At which pressure does the lattice parameter a of FeCu3Si4 (R3) reach 6.757 Å, within 0.005 Å? We answer this with PET-MAD-S 1.6 calculations in UPET. Only a fixed set of settings can be used. These are 0, 2.5, 5 and 7.5 GPa.

The first setting is 5 GPa. It gives 6.682 Å.

So far the result is too low. Because pressure usually shortens the lattice parameters, the next setting is 2.5 GPa. It gives 6.718 Å.

A linear estimate puts the target at about -0.2 GPa. We choose the nearest setting, 0 GPa. The run gives 6.756 Å.

It is within the tolerance. So three runs were enough to reach the target.